# Target maximum atomic spin moment for Fe7NiB4 (Amm2): a search over pressure

The question addressed is which pressure gives Fe7NiB4 (Amm2) a maximum atomic spin moment of 1.986 μB to within 0.007 μB. The answer comes from a series of PBE calculations in the unnamed code. No runs can be made between the listed settings, which are 0, 2.5, 5 and 10 GPa.

A first calculation at 0 GPa yields 2.057 μB.

With the starting setting at the edge of what is available and its result above the target, the search can only proceed in one direction. It moves to 5 GPa, where the calculation returns 1.985 μB.

Since the result falls inside the tolerance, the search is complete after two runs.

If the results are interpolated, exactly 1.986 μB corresponds to a setting of about 4.93 GPa.